Our candidates are 9 crystals that contain silicon. The goal is a formation energy of -2.08 eV/atom, within 0.09 eV/atom. Each calculation uses PBEsol in Quantum ESPRESSO 7.5 and covers one crystal. First, the mean nearest-neighbour distance of every candidate. Earlier calculations give these values:

\begin{tabular}{lrr}
\hline
candidate & structure & mean nearest-neighbour distance (Å) \\
\hline
Si6O & P-31c & 2.26 \\
ZrSi5C6 & P3m1 & 1.91 \\
SnSiO4 & R3m & 1.71 \\
Ba3TaGa3Si2O14 & P321 & 1.86 \\
ZrSi4GeN8 & C2/m & 1.85 \\
ZrSi3C4 & Amm2 & 1.92 \\
PdPtSi & half-Heusler & 2.45 \\
Si3Ge5SnPb & P1 & 2.46 \\
Si3Sn3N8 & R3 & 1.81 \\
\hline
\end{tabular}

Earlier results for crystals that contain silicon show that those with a larger mean nearest-neighbour distance mostly have a higher formation energy. We use this to guide the choice.

First up is ZrSi4GeN8, with a formation energy of -0.85 eV/atom.

The result is too high. We move to a smaller mean nearest-neighbour distance and take SnSiO4 (1.71 Å). It gives -2.05 eV/atom.

So the search ends here, after two runs. This is the crystal we wanted.